## Identifying one of the crystals of space group Pm-3m with a specified volume per atom

The task is to find which of 10 crystals of space group Pm-3m has a volume per atom of 16.8 Å³, within 2.0 Å³. The volume per atom is calculated for one candidate at a time with PBE in VASP 6.6.1. The mean atomic mass is already known for every candidate and is listed below.

| candidate | mean atomic mass (u) |
|---|---|
| HfSi3Br4 | 72.80 |
| Sr4Bi | 111.89 |
| Cu3As3Te | 77.57 |
| Cr3PtC | 72.62 |
| Zn3BiO | 84.22 |
| Zn3InN3 | 50.43 |
| Zr3RhMo | 94.51 |
| B7Se | 19.33 |
| NaB3Te | 36.60 |
| Ba3Mg2 | 92.12 |

Among crystals of space group Pm-3m, a higher mean atomic mass has in earlier results mostly gone with a larger volume per atom, and the selection is made accordingly.

Starting with Zr3RhMo, the result was 24.0 Å³. The value lies above the target. The next calculation was for Zn3BiO, which has a lower mean atomic mass (84.22 u), and the result was 17.4 Å³. The result matches the target of 16.8 Å³, so this is the crystal that was looked for. The search took two runs.